**Adjusting the biaxial strain in the (001) plane to reach a set mean nearest-neighbour distance in ZrHfTiN3 (Imm2)**

Using PBEsol in VASP, we determined the biaxial strain in the (001) plane required for the mean nearest-neighbour distance of ZrHfTiN3 (Imm2) to equal 2.181 Å within 0.001 Å. Runs are available at -1.5, -0.75, 0, +0.75 and +1.5 % and at no other settings.

The first calculation, at 0 %, gave 2.187 Å. The current result was too high, and given that stretching a crystal usually moves its atoms apart, the appropriate next setting was −0.75 %. This run returned 2.181 Å. With this value inside the tolerance, the search was concluded.